A wanted band gap sought among crystals of space group R3m that contain sulfur

Among 8 crystals of space group R3m that contain sulfur, one with a band gap of 1.299 eV, within 0.030 eV, is sought. The band gap is calculated for one candidate after another with HSEsol in the unnamed code. Structures relaxed previously with PBE+D3(BJ) were used for these calculations. Values of the mean atomic mass are known for all candidates and are summarised below.

```
candidate  mean atomic mass (u)
MoTeS                     85.20
InS                       73.44
Sb2Te2S                  106.16
SnTeS                     92.79
WS2                       82.65
MoS2                      53.36
WSeS                      98.29
WTeS                     114.50
```

Among crystals of space group R3m that contain sulfur, a smaller band gap is mostly seen where the mean atomic mass is higher, according to earlier results. This guides the selection.

A band gap of 0.744 eV is obtained for the first candidate, MoTeS. Too low a value is obtained, so the search moves to a lower mean atomic mass. For MoS2, with 53.36 u, the result is 1.284 eV. This crystal is therefore the one sought, and the search is ended.